Calculations with PBEsol in GPAW are used, one candidate at a time, to find which of 12 crystals of space group Cmc2_1 has a volume per atom of 11.40 Å³ to within 0.80 Å³. For all candidates, the known mean atomic mass is given in the following table.

\begin{tabular}{lr}
\hline
candidate & mean atomic mass (u) \\
\hline
GeSnSe2 & 87.3 \\
AlGa2P3 & 43.2 \\
Ag2GeTe3 & 111.9 \\
Ga2BAs3 & 62.5 \\
TaVO4 & 49.3 \\
AlIn2N3 & 49.8 \\
SiGe & 50.4 \\
NbAlO4 & 30.6 \\
Cs2Te3 & 129.7 \\
GePbO2 & 78.0 \\
Rb2Se3 & 81.6 \\
Mg2ZnSe2S & 50.7 \\
\hline
\end{tabular}

Among crystals of space group Cmc2_1, a higher mean atomic mass has mostly gone with a larger volume per atom in earlier results, and the choice of candidates follows this. With SiGe as the first candidate, the result is 23.07 Å³. Since the value is too high, a crystal with a lower mean atomic mass is chosen next. This is NbAlO4, with 30.6 u, and it gives 11.88 Å³. With this result inside the tolerance, the search among crystals ends after two runs.